## A target volume per atom sought within crystals of space group P6/mmm

Which of 13 crystals of space group P6/mmm has a volume per atom of 11.54 Å³, to within 1.00 Å³? Candidates are calculated one after another with PBE in the unnamed code. The following table lists the candidates together with their mean atomic mass, which is already known.

```
candidate,mean atomic mass (u)
SrHfSb2,127.4
Be2Au,71.7
B5P,14.2
Ru2Sn,106.9
ZnBe2O3,21.9
ZnAlC2N2,24.1
CdCo2,76.8
CuPt6,176.3
Be7S,11.9
Lu3Sc2O,105.1
TaPd2Ge3,101.9
BaP,84.2
Al6W,49.4
```

Earlier results for crystals of space group P6/mmm show that those with a higher mean atomic mass mostly have a larger volume per atom. This trend guides the choice of the next candidate.

Calculated first, TaPd2Ge3 gives a volume per atom of 27.52 Å³. With the value too high, Al6W is chosen next for its lower mean atomic mass of 49.4 u. The calculation returns 34.18 Å³. With Al6W, the value departs from the target rather than approaching it, so the mean atomic mass cannot be the sole guide. The search is continued. With the value too high, Be7S is chosen next for its lower mean atomic mass of 11.9 u. The calculation returns 11.11 Å³. The search ends with Be7S, which gives 11.11 Å³ and thus lies within the tolerance. In all, three runs were made.